## The lattice parameter a of AlIn2SbAs2 (P3m1) as a function of pressure: locating a target value

This protocol describes a search for the pressure at which the lattice parameter a of AlIn2SbAs2 (P3m1) equals 4.280 Å within 0.008 Å. All runs use PBE in CP2K 2026.2. The runs can only be carried out at the following settings: 0, 2, 4 and 6 GPa.

Run 1 is made at 6 GPa. Result: 4.234 Å.

Known from physics: pressure usually shortens the lattice parameters. With the current value too low, the search moves to 4 GPa and obtains 4.277 Å. With this, the target of 4.280 Å is met within the tolerance, and the search stops.